Target: an ionisation energy of 4.713 eV ± 0.070 eV, sought among 10 films with (110) faces. Each candidate is a separate HSE06 calculation in VASP. Geometry relaxation was done separately with PBEsol, and the resulting structures were used as they stood.

The candidates and their band gaps, as obtained in earlier calculations, are as follows:

| candidate | crystal structure | film | band gap (eV) |
|---|---|---|---|
| GaAgTe2(110) | I-42d | 8.9 Å | 2.0 |
| YInP2(110) | – | 8 Å, Y at the surface | 1.1 |
| BeSe(110) | zinc blende | 9.1 Å | 3.0 |
| Ga2Cu2Te3Se(110) | – | 8 Å, Se at the surface | 1.7 |
| HgTe(110) | zinc blende | 9.2 Å | 1.2 |
| ScAlN2(110) | P4/mmm | 12.9 Å | 2.4 |
| AlN(110) | – | 11 Å, Al at the surface | 3.8 |
| InN(110) | zinc blende | 14.1 Å | 1.0 |
| SnSeS(110) | I4_1md | 10.6 Å | 1.3 |
| YVO4(110) | I4_1/amd | 7.5 Å | 4.2 |

Earlier work on films with (110) faces suggests that their band gaps and ionisation energies mostly rise together, a larger band gap going with a higher ionisation energy. That guided the selection here. A first calculation for GaAgTe2(110) returns 5.666 eV. Too high. Moving to a smaller band gap, the search takes YInP2(110), at 1.1 eV, which returns 4.708 eV. The result lies within the tolerance, which makes this the crystal being looked for.